We search for the biaxial strain in the (001) plane that sets the strain normal to the plane of ZrNiSn (half-Heusler) to -0.57 % within 0.10 %. Each run uses PBEsol in VASP 6.6.1. Calculations are available only at -2, -1, +1 and +2 %.

Our first run uses -1 % and returns 0.59 %. The current result is too high. It is known that a crystal that is stretched in a plane usually gets thinner across it. This points to +2 %, which yields -1.06 %. We draw a straight line through the last two results. It reaches the target at about +1.1 %. At +1 %, the nearest option, we obtain -0.55 %. The search is complete after three runs, as this result lies within the tolerance.